Matching a wanted basal-plane Drude plasma energy within crystals that contain cobalt

Which of 12 crystals that contain cobalt has a basal-plane Drude plasma energy of 4.7 eV, within 0.1 eV? The basal-plane Drude plasma energy is calculated for one candidate at a time with PBE in VASP. Known from earlier work, the Fermi velocity of each candidate is shown below.

| candidate | structure | mean Fermi velocity (×10⁵ m/s) |
|---|---|---|
| AlCo3 | P-3m1 | 2.48 |
| CoPdGe | P3m1 | 2.82 |
| FeCo2Ni | P4mm | 3.33 |
| CoCu | NiAs type | 3.18 |
| CoPtTe2 | R-3m | 3.04 |
| CoPdPt | P3m1 | 3.67 |
| CoRu2 | CdI2 type | 3.73 |
| TiCo2Ag | P-6m2 | 3.15 |
| Fe2CoNi | P3m1 | 2.46 |
| TiNbCoRu | P4mm | 2.96 |
| CoNi2Pd | I4/mmm | 2.52 |
| CoCu | P-3m1 | 4.73 |

Earlier results for crystals that contain cobalt show that those with a higher Fermi velocity mostly have a higher basal-plane Drude plasma energy. This guides the choice among the candidates. First comes CoPdGe, whose basal-plane Drude plasma energy is 4.5 eV. The last value is too low. A higher Fermi velocity points to CoPtTe2, at 3.04 ×10⁵ m/s, which gives 3.8 eV. Against the rule of thumb, CoPtTe2 lies further from the target. Other factors than the Fermi velocity play a part, and we go on. Since the value falls short of the target, FeCo2Ni follows, with a higher Fermi velocity of 3.33 ×10⁵ m/s. It yields 6.3 eV. A straight line through the last two results puts the target at a Fermi velocity of about 3.14 ×10⁵ m/s. Of the remaining candidates, TiCo2Ag comes nearest, with 3.15 ×10⁵ m/s, and it gives 4.7 eV. This result lies within the tolerance, which identifies the crystal being searched for.